Which of the zinc-doped crystals that contain oxygen has the wanted change in volume per atom?

Using PBE calculations in VASP, one crystal at a time, we look among 14 zinc-doped crystals that contain oxygen for a change in volume per atom of 1.0 %, within 0.2 %.

The distance to the site's neighbours of every candidate is already known from earlier calculations, and the values are collected in the following table.

```
candidate   crystal structure                      defect  mean distance to neighbours (Å)
Na2HgO2                I4/mmm  Zn-doped, cell of 25 atoms                            2.171
Al2Ga2SiO8                 Cm  Zn-doped, cell of 26 atoms                            2.087
LiInO2               I4_1/amd  Zn-doped, cell of 32 atoms                            2.111
ScAl2InO6                  R3  Zn-doped, cell of 40 atoms                            2.149
LiNiO2               I4_1/amd  Zn-doped, cell of 32 atoms                            2.047
LiNbWO6                    R3  Zn-doped, cell of 36 atoms                            2.250
Li2HfWO6                   R3  Zn-doped, cell of 40 atoms                            1.987
CaSc2SnO6                  R3  Zn-doped, cell of 40 atoms                            2.166
YAlO3                    R-3c  Zn-doped, cell of 40 atoms                            2.038
Al3GaO6                    R3  Zn-doped, cell of 40 atoms                            2.076
Li2Al3AgO6               C2/m  Zn-doped, cell of 36 atoms                            2.107
LiTaO3                    R3c  Zn-doped, cell of 40 atoms                            2.206
LuAlO3                    R3m  Zn-doped, cell of 35 atoms                            2.175
Mg2Sn3O8               P6_3mc  Zn-doped, cell of 26 atoms                            2.059
```

For zinc-doped crystals that contain oxygen, earlier results indicate that distance to the site's neighbours and change in volume per atom mostly run against each other. A larger distance to the site's neighbours tends to mean a smaller value of change in volume per atom, and we let this steer the search.

The first candidate is Zn-doped LiNbWO6, and its change in volume per atom comes out as -0.7 %.

We are below the target and therefore move to a smaller distance to the site's neighbours. For Zn-doped LuAlO3, at 2.175 Å, we find -1.8 %.

The step to Zn-doped LuAlO3 went against the rule of thumb and away from the target. The distance to the site's neighbours alone does not settle the matter, so we go on. Since the result is too low, we choose Zn-doped Mg2Sn3O8, whose distance to the site's neighbours of 2.059 Å is smaller. The calculation gives 0.1 %.

A straight line through the last two results puts the target at a distance to the site's neighbours of about 2.004 Å. Of the candidates left, Zn-doped Li2HfWO6 comes nearest with 1.987 Å, and it gives 1.0 %.

We have therefore found the crystal we were looking for, after four runs in total.